Search among crystals of three elements for a crystal with a given band gap

Candidates from 13 crystals of three elements are calculated one by one with HSE06@PBE in GPAW 26.7.0 until one has a band gap of 2.92 eV within 0.20 eV. Before the calculations, each structure was relaxed with r2SCAN. The mean atomic mass of each candidate is already known:

```
candidate     structure  mean atomic mass (u)
AlIn2As3           Imm2                  80.2
YGaP2             P-4m2                  55.1
ZrGeO3             P4mm                  42.4
KNaSe      half-Heusler                  47.0
SiGeO4            P-6m2                  27.5
CsAu3Se2          P-3m1                 147.0
Cs2SeBr6          Fm-3m                  91.6
KSn2Br5          I4/mcm                  84.5
Lu2Si2O7          Fd-3m                  47.1
NaLaTe2            R-3m                 104.3
Ca2SiO4          P6_3mc                  24.6
TaNb5O15             P1                  42.2
ZrSiO4           P2_1/c                  30.6
```

The choice uses the trend found earlier for crystals of three elements: a higher mean atomic mass mostly comes with a smaller band gap.

1. The first candidate, SiGeO4, gives 6.23 eV.
2. Since the result is too high, we turn to a higher mean atomic mass and take Cs2SeBr6 (91.6 u). It gives 2.66 eV.
3. The straight line through the last two results reaches the target near a mean atomic mass of 86.9 u. The nearest candidate left is KSn2Br5 (84.5 u), with 3.09 eV.

This result is within tolerance of the target, so this is the crystal sought.